Searching films with (010) faces that contain selenium for a target band gap

The aim is to identify one of 8 films with (010) faces that contain selenium with a band gap of 0.24 eV, accurate to 0.06 eV, and LDA calculations in CP2K are carried out candidate by candidate. The mean nearest-neighbour distance of each candidate is known from earlier calculations and is listed in the following table.

| candidate | crystal structure | film | mean nearest-neighbour distance (Å) |
|---|---|---|---|
| ZnCdSe2(010) | Pmc2_1 | 7.2 Å | 2.464 |
| Zn3Hg2SeS4(010) | Imm2 | 4.0 Å | 2.287 |
| K3Se2Cl3O7(010) | – | 8 Å, Se at the surface | 1.819 |
| SnPb4Se5(010) | R-3m | 6.4 Å | 2.770 |
| Ge3TeSeS(010) | Cm | 9.9 Å | 2.490 |
| Sn3Te2Se(010) | C2/m | 6.6 Å | 2.960 |
| Cu2GeSe3(010) | Imm2 | 11.7 Å | 2.321 |
| Sc2GeTe3Se(010) | Imm2 | 8.7 Å | 2.668 |

Earlier results for films with (010) faces that contain selenium show that those with a larger mean nearest-neighbour distance mostly have a smaller band gap, and this trend guided the choice of candidates. The search starts with Zn3Hg2SeS4(010), for which the calculation gives 1.55 eV. As the result exceeds the target, the search turns to a crystal with a larger mean nearest-neighbour distance, namely SnPb4Se5(010) (2.770 Å), and obtains 0.00 eV. Joining the last two results by a straight line suggests a mean nearest-neighbour distance near 2.695 Å. The nearest remaining candidate is Sc2GeTe3Se(010), with 2.668 Å, for which the result is 0.21 eV. This value matches the target of 0.24 eV within the tolerance, so this crystal is the one sought.